In this part we want to find which of 15 crystals of three elements has an effective electron mass of 0.74 mₑ, within 0.03 mₑ. The effective electron mass is calculated for one candidate at a time with PBEsol in the unnamed plane-wave code.

Earlier calculations give us the band gap of each candidate, listed in the following table.

```
candidate           band gap (eV)
Ag2PbO2 (I4_1/amd)           0.78
Si5PbN8 (R-3m)               0.96
SnSeO4 (Pnma)                2.67
BeHg2S3 (Imm2)               0.53
ZnIn2O4 (spinel)             1.27
ZrSi3O8 (P-4m2)              4.76
CaMg2N2 (P-3m1)              2.13
LaH2F (P6/mmm)               2.30
HfSnO4 (P-3m1)               2.28
LiAsO3 (R-3)                 3.77
AlInO3 (R32)                 2.49
Zn3PbS4 (P3m1)               0.67
Ba3Ta2O8 (R-3m)              4.52
K3I2Cl (P-3m1)               3.78
La2Si2O7 (P2_1/m)            4.90
```

Our choice was guided by earlier results for crystals of three elements, where those with a larger band gap mostly also have a larger effective electron mass. We started with ZnIn2O4, which gives 0.18 mₑ. This is lower than we want, so we went to K3I2Cl, whose band gap of 3.78 eV is larger. We get 0.36 mₑ. The result is too low. La2Si2O7, with a band gap of 4.90 eV, is a candidate with a larger band gap, and it gives 0.72 mₑ. Since this is within the tolerance of the target, we can stop here.